Screening crystals that contain strontium by bulk modulus

Among 11 crystals that contain strontium, we look for a bulk modulus of 32.74 GPa, with a tolerance of 5.00 GPa. The bulk modulus is calculated with PBE in VASP 6.6.1, one crystal after another. The table below lists the formation energy of each candidate, taken from earlier calculations.

```
candidate,formation energy (eV/atom)
SrZrAg2Se4 (Cmm2),-1.0077
SrMg (CsCl type),-0.0568
Sr3PbO (Pm-3m),-1.4570
BaSrTiSnO6 (Pmm2),-2.6506
Sr3CaSe4 (Cmmm),-2.0458
SrCaNCl (R3m),-1.4930
SrCdPCl (Pmm2),-0.9756
Ba3SrCl4F4 (I4mm),-3.2846
BaSrZr2O6 (Pmm2),-3.2852
Sr4Bi2O (I4/mmm),-1.4856
Sr2TiSnO6 (P4/mmm),-2.6637
```

Among crystals that contain strontium, a higher formation energy has in earlier results mostly gone with a lower bulk modulus, and we use this to pick the next candidate.

Our first choice is BaSrTiSnO6, with a result of 127.38 GPa.

The result is above the target. Next is SrCdPCl, with a higher formation energy of −0.9756 eV/atom, which gives 32.54 GPa.

This crystal is the one we were looking for.